### Finding the biaxial strain in the (0001) plane that gives Ti5W3C4 (R3m) the wanted density

Task: find the biaxial strain in the (0001) plane at which the density of Ti5W3C4 (R3m) reaches 9.120 g/cm³, within 0.010 g/cm³. We answer this with PBEsol calculations in VASP 6.6.1. You can run the calculation at -1, -0.5, 0, +0.5 and +1 %, but at no other setting.

We start at 0 %. The result is 9.238 g/cm³.
The value so far is too high. Since stretching a crystal usually lowers its density, we move to +0.5 %. It gives 9.181 g/cm³.
From the last two runs, a straight line points to about +1.04 %. We use +1 %, the nearest available setting. The result is 9.125 g/cm³.
This lies within the tolerance. The search took three runs.